## Finding a crystal with a given density among crystals of space group C2/m

We searched 9 crystals of space group C2/m for one with a density of 4.93 g/cm³, within 0.40 g/cm³, computing the density of each candidate in turn with PBE in VASP 6.6.1. We already had the mean atomic mass of each candidate, listed here.

```
candidate   mean atomic mass (u)
Ga2In2SiO8                  40.4
Li2Al3CuO6                  21.2
Ta3AlCo8                    86.8
ScAl3Ga2N6                  29.1
PtIr                       193.7
Li7InO4                     18.9
ZrHf5C6                     88.0
ZrV2N3                      39.2
ZnNi3Pt2                   105.3
```

Earlier results for crystals of space group C2/m show that those with a higher mean atomic mass mostly have a higher density, which guides the choice among these candidates. We started with ZrHf5C6, which gives 11.57 g/cm³. The value is above the target, and the next candidate therefore has a lower mean atomic mass. For ScAl3Ga2N6, with 29.1 u, the result is 5.13 g/cm³. The result falls within the tolerance, so this is the crystal the search was looking for.